Goal: a minimum direct gap of 1.465 eV for AlInP2 (P-4m2), within 0.040 eV, by choosing the thickness of a film with (100) faces. Method: HSE06@PBE, run in GPAW 26.7.0. Before these calculations, all structures had been relaxed with r2SCAN. Runs are available only at 6, 10, 14 and 18 Å.

The first run, at 18 Å, gives 2.242 eV.
The search starts at the edge of the range of settings. That first value is already too high. So every remaining candidate lies on one side. Next comes 14 Å. The result is 2.186 eV.
The direction was correct. The step was too short. At 10 Å, further along, the value is 2.094 eV.
The last step helped but fell short. Going on to 6 Å gives 1.462 eV.
This meets the target within the tolerance. The search took four runs.